## Matching a target density of states near the Fermi level within crystals of space group C2/m

To find a crystal among 8 crystals of space group C2/m with a density of states near the Fermi level of 0.277 states/eV per atom to within 0.020 states/eV per atom, sequential PBEsol calculations were carried out in Elk. The calculations were carried out on structures relaxed with r2SCAN. The following table contains the mean atomic mass of all candidates, which was known in advance.

| candidate | mean atomic mass (u) |
|---|---|
| RhRu5 | 101.38 |
| Al3Ni2Cu3 | 48.62 |
| WP2 | 81.93 |
| InAg | 111.34 |
| Ta5Ag3 | 153.55 |
| InSb | 118.29 |
| TaW2Mo2 | 148.11 |
| ZrTi2VC4 | 35.74 |

Among crystals of space group C2/m, a higher mean atomic mass had mostly gone with a higher density of states near the Fermi level in earlier results, and this was used to select the next candidate. For InAg, calculated first, the density of states near the Fermi level came out as 0.323 states/eV per atom. As the result was too high, RhRu5 followed, with a lower mean atomic mass of 101.38 u. It gave 1.055 states/eV per atom. The calculation for RhRu5 departed from the rule of thumb and moved the result away from the target, showing that more than the mean atomic mass mattered. We continued the search. Since the value exceeded the target, the next candidate was chosen with a lower mean atomic mass. The calculation for ZrTi2VC4 (35.74 u) yielded 0.295 states/eV per atom. The search among crystals ended here, as this candidate matched the target within the tolerance.